Of 13 crystals of space group Pm, the aim was to identify one with a volume per atom of 24.1 Å³, to within 0.7 Å³. The volume per atom was obtained with PBEsol in GPAW, candidate by candidate. The mean atomic mass of each candidate was already known and is listed in the following table.

| candidate | mean atomic mass (u) |
|---|---|
| BaSrIn2As2 | 100.74 |
| PdPt3Si4 | 100.50 |
| AlGa2InAs4 | 72.62 |
| SiGe3Sn2N8 | 42.53 |
| Ir4Si3Ge | 115.72 |
| NbWSi3Ge | 72.27 |
| MgGeO2 | 32.23 |
| Cd4TeSeS2 | 90.04 |
| Cs4Pb4Br11Cl | 113.74 |
| Si8GeSnC10 | 26.81 |
| Zr2Ti2Si3Ge | 54.38 |
| TaWTe3S | 129.94 |
| Al4AsP3 | 34.47 |

In selecting candidates, I relied on the trend found earlier for crystals of space group Pm: those with a higher mean atomic mass mostly showed a larger volume per atom. The search began with Cd4TeSeS2, which gave 27.6 Å³. Since the result was too high, the next candidate was chosen with a lower mean atomic mass. This was AlGa2InAs4 (72.62 u), which gave 24.2 Å³. This crystal met the target within the tolerance, which concluded the search after two runs.